Screening crystals of three elements by volume per atom

We look for a volume per atom of 29.57 Å³, within 0.50 Å³, among 13 crystals of three elements. One crystal is calculated at a time. The method is PBE, and the program is SIESTA 5.4.2. Each candidate has a known mean atomic mass. These values are listed here.

```
candidate          mean atomic mass (u)
Mg5Zn5Ag2 (Pm)                     55.3
TaNbO5 (P2/m)                      50.6
BaSrF4 (Imma)                      50.2
CoNiCu2 (P4mm)                     61.2
YPd2Sb2 (P4/nmm)                  109.1
ScIn2N3 (P-3m1)                    52.8
La3ZnO4 (P-43m)                    68.3
Nb2Hg2O7 (Fd-3m)                   63.5
ZnGeN2 (R3m)                       41.5
La2Be3Sb4 (P-6m2)                  88.0
In3Ni2Au (Cccm)                   109.8
Mg3Te2Se (P-6m2)                   67.8
Ni4Si3Ge (Cmc2_1)                  49.0
```

The choice of candidate relies on earlier results for crystals of three elements. In those results, the volume per atom is mostly larger where the mean atomic mass is higher.

The search starts with Mg3Te2Se. The result is 25.63 Å³. The last result is too low. A higher mean atomic mass should help, so La2Be3Sb4 (88.0 u) is calculated. It gives 29.65 Å³. This crystal meets the target. No further candidates were checked.